Target: an ionisation energy of 6.3 eV, within 0.1 eV. Candidates: 10 films with (100) faces. Method: r2SCAN in the unnamed code, one candidate per run.

From earlier calculations, the band gap is known for each candidate. The values are:

| candidate | crystal structure | film | band gap (eV) |
|---|---|---|---|
| Mg2ZnCd2S5(100) | Imm2 | 6.0 Å | 2.52 |
| ThAgPO(100) | P4/nmm | 7.9 Å | 0.30 |
| Ba2SnPbO6(100) | I4/m | 8.9 Å | 0.86 |
| YNbO4(100) | P2_1 | 15.3 Å | 3.14 |
| Ag3PSe4(100) | Pmn2_1 | 11.8 Å | 1.25 |
| HfGeO4(100) | Cmmm | 6.6 Å | 2.35 |
| Ga6Sb2AsP3(100) | C2 | 18.4 Å | 1.00 |
| SnSiO4(100) | P-42_1m | 4.5 Å | 3.42 |
| FeAsSe(100) | P2_1/c | 10.7 Å | 0.26 |
| ZnCd2S3(100) | C2 | 12.0 Å | 2.15 |

For films with (100) faces, earlier results link a larger band gap to a higher ionisation energy in most cases. Candidates are chosen with this in mind.

1. First, Ag3PSe4(100) is calculated. Result: 5.4 eV.
2. Below target, so the next candidate is HfGeO4(100), with a larger band gap of 2.35 eV. It gives 8.4 eV.
3. This is too high, so the next candidate has a smaller band gap: ZnCd2S3(100), with 2.15 eV. It gives 6.3 eV.

This matches 6.3 eV within the tolerance. The search ends here.